**Searching crystals of four elements for a desired effective electron mass**

Our target is an effective electron mass of 0.28 mₑ, within 0.05 mₑ, among 16 crystals of four elements. Candidates are calculated one at a time with PBEsol in VASP. The band gap of each candidate is known from earlier calculations and is listed below.

```
candidate             band gap (eV)
Sr2NbSbO6 (Pmm2)              0.502
RbHf2GaO6 (P4/mmm)            1.649
YGaInN3 (C2/m)                0.633
HfGeSn2P4 (Cm)                0.351
GaTlSeS (Fmmm)                0.345
YScAl2O6 (P2_1/c)             3.251
Mg3ZnC4N8 (C2)                3.761
Cs4HfGeCl12 (R-3m)            2.581
Mg2Hg2Te3S (Pmm2)             0.365
BaSr3Si4N8 (Cm)               2.655
Mg3Zn2SnO6 (Cm)               1.081
YScAl2O6 (I-42m)              3.000
Al3Ga2In2Sb7 (I-4m2)          0.405
SrCdBiF (P4/nmm)              0.396
ZrHf2GeO8 (C222)              3.954
Ba3SrSn4O12 (Pmm2)            1.181
```

Among crystals of four elements, a larger band gap has mostly gone together with a larger effective electron mass in earlier results. This trend guides which candidate we try next.

1. The first candidate is BaSr3Si4N8, with an effective electron mass of 0.42 mₑ.
2. To bring the result down, we pick a crystal with a smaller band gap, namely Cs4HfGeCl12 (2.581 eV), and obtain 1.07 mₑ.
3. Cs4HfGeCl12 does not follow the rule of thumb: its result lies further from the target, so the band gap is not the whole story. The search continues. Since the value is too high, the next candidate should have a smaller band gap. We chose Sr2NbSbO6, with 0.502 eV, and found 1.88 mₑ.
4. The result for Sr2NbSbO6 moved away from the target, against the rule of thumb, so the band gap is not all that matters here. We continue the search. Since the value is too high, the next candidate should have a smaller band gap. We chose HfGeSn2P4, with 0.351 eV, and found 0.63 mₑ.
5. This is too high, so we turn to a crystal with a smaller band gap: GaTlSeS, whose band gap is 0.345 eV. It gives 0.32 mₑ.

This is close enough to 0.28 mₑ to satisfy the tolerance, and we take this crystal as the result.